The question is which pressure brings the maximum zone-centre phonon frequency without LO shift of ZnCd3Se4 (Pm) to 223 cm⁻¹, within 3 cm⁻¹. Each run uses PBEsol in VASP 6.6.1. Available settings for runs: 0, 2, 4 and 8 GPa, and none in between.

The first run, at 0 GPa, gives 207 cm⁻¹. The first run used the extreme setting and gave a value that is too low, so only settings on one side remain. The next is 2 GPa, which gives 222 cm⁻¹. This is within tolerance of the target, 223 cm⁻¹, and the search ends after two runs.